Calculations with PET-OMat-S in UPET 0.3.1 are made for one candidate at a time, to find which of 13 crystals that contain gallium has a longitudinal speed of sound of 3.881 km/s within 0.100 km/s. The table below gives the mean atomic mass, which is known beforehand for each candidate.

```
candidate   structure  mean atomic mass (u)
LuScGaAu        F-43m                121.65
Ru3GaC          Pm-3m                 76.99
Ga2SbAs         P-4m2                 84.03
Al4GaInAs6       C222                 61.83
GaIn2As2N          Cm                 77.20
TiGa12           Im-3                 68.04
Al5GaAsP5        Pmm2                 36.20
Sc4Ga3N7         C2/m                 34.79
YGaAu        P6_3/mmc                118.53
Ta6ZnBeGa2       Amm2                129.95
Ga2Cu3Ag         P3m1                 72.99
Ga8Sb7P          P3m1                 90.07
YGaIn2O6        P-6m2                 48.43
```

Among crystals that contain gallium, a lower longitudinal speed of sound is mostly seen where the mean atomic mass is higher, according to earlier results. This guides the selection. As the first candidate, YGaIn2O6 is calculated, and its longitudinal speed of sound comes out as 5.849 km/s. The value lies above the target. The next candidate, Ga8Sb7P, has a higher mean atomic mass (90.07 u) and yields 4.032 km/s. Since the target has been exceeded, YGaAu is chosen for its higher mean atomic mass of 118.53 u, and it gives 3.855 km/s. This crystal is therefore the one sought, and the search is ended.